## Searching crystals of four elements for a given formation energy

The task in this entry is to find, among 9 crystals of four elements, one whose formation energy is −0.6168 eV/atom within 0.0800 eV/atom. Each candidate is calculated separately with r2SCAN in the unnamed code. Known beforehand is the mean atomic mass of each candidate. It is listed here.

\begin{tabular}{lrr}
\hline
candidate & structure & mean atomic mass (u) \\
\hline
InNiAu2Sn2 & Immm & 134 \\
Li2BiAsO6 & P4/m & 39 \\
CaAl4As4Se & R3m & 53 \\
Al3In3Sb5As & Pmm2 & 92 \\
In5SbAs3P & R3m & 95 \\
ZrSi3Ge5Pb & Imm2 & 75 \\
Ba2NaRuO6 & Fm-3m & 49 \\
Sr2MgBiO6 & Fm-3m & 50 \\
MgCd2Hg3S6 & Cm & 87 \\
\hline
\end{tabular}

I choose candidates with the help of earlier results for crystals of four elements: in these, the mean atomic mass and the formation energy mostly rise together, so a higher mean atomic mass points to a higher formation energy.

The first candidate is In5SbAs3P, and its formation energy comes out as −0.3303 eV/atom. That is too high, so I turn to a crystal with a lower mean atomic mass: MgCd2Hg3S6, whose mean atomic mass is 87 u. It gives −0.6622 eV/atom. This crystal fits −0.6168 eV/atom, and it ends the search after two runs.